This section searches 11 crystals that contain aluminium for a bulk modulus of 67.51 GPa within 3.00 GPa, calculating one candidate after another with MACE-MPA-0 in MACE. Earlier calculations give the following values of formation energy for the candidates.

| candidate | formation energy (eV/atom) |
|---|---|
| AlGa2In3Sb6 (P3m1) | -0.1255 |
| AlGaAu (P4mm) | -0.1560 |
| SrZrAl4Pd4 (P4mm) | -0.7134 |
| Nb6AlIn (Pm-3) | -0.1061 |
| Al3CoCu3 (R3m) | -0.1413 |
| AlGaBAs3 (C222_1) | -0.1431 |
| Zn4AlGaO7 (P6_3/mmc) | -1.9329 |
| Al5SbAs2P2 (I-4m2) | -0.4464 |
| AlIn3Cd2O8 (R-3m) | -1.8242 |
| Zr5Al2C3 (R-3m) | -0.7352 |
| ScAl2InS6 (R3) | -1.0723 |

In earlier results for crystals that contain aluminium, the bulk modulus mostly falls as the formation energy rises: a higher formation energy goes with a lower bulk modulus. The candidates are chosen accordingly.

1. The first run, on AlGa2In3Sb6, yields 44.40 GPa.
2. Since the value lies below the target, Al5SbAs2P2 is chosen for its lower formation energy of -0.4464 eV/atom. It yields 80.67 GPa.
3. A linear estimate gives about -0.3300 eV/atom for the formation energy required. Among the candidates not yet calculated, AlGaAu is closest at -0.1560 eV/atom. Its result is 69.07 GPa.

This crystal is the one sought, and the search ends after three runs.